For AlIn3As2P2 (Cm), which biaxial strain in the (100) plane brings the band gap to 0.47 eV, give or take 0.02 eV? We find out by running PBEsol in GPAW. In this set of calculations, runs are possible at 0, +1.5, +3 and +4.5 % and nowhere in between.

The first run, at 0 %, gives 0.53 eV. We started at the edge of the range and landed too high. From here the search can only go one way, so we try +3 %. This gives 0.33 eV. Drawing a straight line through the last two results, we expect the target at about +0.9 %. At +1.5 %, the nearest setting we can use, the result is 0.47 eV. That is within the tolerance, so the search ends here after three runs.